The target is a band gap of 1.852 eV for TaNbO5 (Pm), with a tolerance of 0.010 eV. The setting varied is the pressure. Each run uses PBEsol in CP2K 2026.2. The crystal structures were relaxed beforehand with r2SCAN. Runs were possible only at the settings 0, 1.5, 3, 4.5 and 6 GPa.

We begin at 4.5 GPa. The result is 1.940 eV. The value is too high. A single run cannot show the trend, so we also run at 6 GPa. That gives 2.044 eV. A straight line through the last two runs reaches the target at about 3.2 GPa. The nearest available setting is 3 GPa. It gives 1.848 eV. The tolerance is met, and the search stops after three runs.

All runs are collected in the following table. They appear in the order in which they were carried out.

| pressure (GPa) | band gap (eV) |
|---|---|
| 4.5 | 1.940 |
| 6 | 2.044 |
| 3 | 1.848 |